### Finding a crystal with a target formation energy among crystals of space group Fm-3m

The task: among 13 crystals of space group Fm-3m, find one with a formation energy of -2.58 eV/atom, within 0.10 eV/atom. Each candidate takes a SevenNet-0 calculation in SevenNet, run one after another.

Here is the volume per atom of each candidate, as found in earlier calculations.

| candidate | volume per atom (Å³) |
|---|---|
| Rb2SnBr6 | 36.70 |
| Na3ScI6 | 41.79 |
| K2TaNbO6 | 13.22 |
| Sr2TiSnO6 | 13.08 |
| LaYTi2O6 | 12.10 |
| La2VFeS6 | 18.64 |
| Rb2HfI6 | 45.78 |
| NaLaTi2O6 | 11.88 |
| Cs2LiLaF6 | 18.99 |
| HfFeIr6 | 14.76 |
| Cs3Bi | 49.68 |
| K2LiAlF6 | 12.70 |
| Ag3W | 17.28 |

In earlier results for crystals of space group Fm-3m, the formation energy mostly rises with the volume per atom, so a larger volume per atom points to a higher formation energy. This guides our choice.

Starting with Sr2TiSnO6, we get a formation energy of -2.71 eV/atom. The result is below the target, so we move to a larger volume per atom. The crystal K2TaNbO6, at 13.22 Å³, gives -2.58 eV/atom. That matches -2.58 eV/atom closely enough, and we have found our crystal.